Here we search among 11 crystals of space group R3c for a crystal with a formation energy of -3.2270 eV/atom, give or take 0.0900 eV/atom. Each candidate is calculated separately with LDA in SIESTA 5.4.2. Earlier calculations have already provided the volume per atom for every candidate, as shown in the table below.

| candidate | volume per atom (Å³) |
|---|---|
| Na3AsS3 | 20.4 |
| NaTaSe3 | 23.2 |
| ScCrO3 | 10.0 |
| LiBiO3 | 11.4 |
| TiAlO3 | 9.2 |
| ZrCdO3 | 12.6 |
| NaNbO3 | 11.6 |
| CrBiO3 | 11.1 |
| AlBiO3 | 10.6 |
| ScInO3 | 11.9 |
| HfCdO3 | 12.3 |

Earlier work on crystals of space group R3c shows a trend that helps here, since a larger volume per atom tends to come with a higher formation energy. Following this trend, we can pick the next candidate more sensibly.

1. The first candidate is ScInO3, and the calculation gives a formation energy of -3.0253 eV/atom.
2. The result is too high. Following our rule, we turn to AlBiO3, which has a smaller volume per atom of 10.6 Å³, and obtain -2.5241 eV/atom.
3. With AlBiO3, the value went the wrong way, so the volume per atom cannot be the only thing that counts. The search goes on. Since the result is too high, the next candidate should have a smaller volume per atom. TiAlO3, at 9.2 Å³, gives -3.4027 eV/atom.
4. From a linear estimate based on the last two results, the target lies at a volume per atom of about 9.5 Å³. Among those left, ScCrO3 is nearest (10.0 Å³) and gives -3.2260 eV/atom.

Since this result falls within the tolerance, we have found the crystal that matches -3.2270 eV/atom, after four runs.